**Searching crystals that contain tungsten for a chosen maximum zone-centre phonon frequency without LO shift**

We search 14 crystals that contain tungsten for a maximum zone-centre phonon frequency without LO shift of 739 cm⁻¹, within 20 cm⁻¹. Candidates are calculated one by one with PET-MAD-S 1.6 in UPET. The table below shows the volume per atom of each candidate, as found in earlier calculations.

| candidate | volume per atom (Å³) |
|---|---|
| TaNb2AlW4 (P4/mmm) | 16.5 |
| ReWMoS9 (P3m1) | 26.3 |
| AlGaWO6 (P-42_1m) | 10.0 |
| CuWPb2S6 (I4/m) | 20.6 |
| Ir3WO8 (C2/m) | 10.9 |
| VW2CN2 (P3m1) | 9.8 |
| WN (WC type) | 10.1 |
| WSnO5 (Pc) | 13.6 |
| HfNbW2Mo2 (Imm2) | 17.6 |
| TaW3Si3Ge (Pmm2) | 15.0 |
| TaW2N3 (P-6m2) | 10.3 |
| Ta2NbWSe8 (P2/m) | 22.1 |
| ZrTiW2N2 (Amm2) | 13.0 |
| SrW2O6 (C2/m) | 14.0 |

Among crystals that contain tungsten, those with a larger volume per atom mostly have a lower maximum zone-centre phonon frequency without LO shift, according to earlier results. The search follows this.

We start with ReWMoS9, which gives 504 cm⁻¹. Since the value is too low, the next candidate has a smaller volume per atom. That is CuWPb2S6, with 20.6 Å³. Its result is 418 cm⁻¹. With CuWPb2S6, the value moved away from the target. So the volume per atom does not settle the result by itself. We keep searching. Since the value is too low, the next candidate has a smaller volume per atom. That is ZrTiW2N2, with 13.0 Å³. Its result is 739 cm⁻¹. So this crystal is the one. The search took three runs.